### Finding the thickness of a film with (010) faces for a target mean nearest-neighbour distance in ZnGeN2 (Pna2_1)

At which thickness of a film with (010) faces does the mean nearest-neighbour distance of ZnGeN2 (Pna2_1) come to 1.8957 Å? The answer is found by calculations with PBE in Quantum ESPRESSO 7.5. A deviation of up to 0.0020 Å is accepted. Calculations are restricted to the settings 6.5, 9.7, 13 and 16.2 Å.

At 6.5 Å, the first run gives 1.8599 Å. With 9.7 Å, the second run gives 1.8802 Å. It is chosen because the first run, made at the end of the range, gave a value that is too low. Only one side of the range was left to search. The direction was right, but the step was too small. A run at 13 Å, further along, follows. The result is 1.8910 Å. More change in the same direction is needed. The next run uses 16.2 Å. It yields 1.8970 Å. The result is close enough to the target. The search finishes after four runs.